**Finding the right biaxial strain in the (001) plane for a target mean nearest-neighbour distance in Mg2ZnO3 (I4/mmm)**

My question here is simple: what biaxial strain in the (001) plane brings the mean nearest-neighbour distance of Mg2ZnO3 (I4/mmm) to 2.0821 Å, give or take 0.0020 Å? To find out, I ran PBEsol calculations in VASP. The settings available to me were limited to 0, +0.75, +1.5 and +2.25 %.

I began with 0 %, which gives 2.1048 Å. At the edge of the available range, the first setting gives a value above the target. The search is thus restricted to one side. Setting +1.5 % is tried next and yields 2.0831 Å. This is within the tolerance, so the search is over.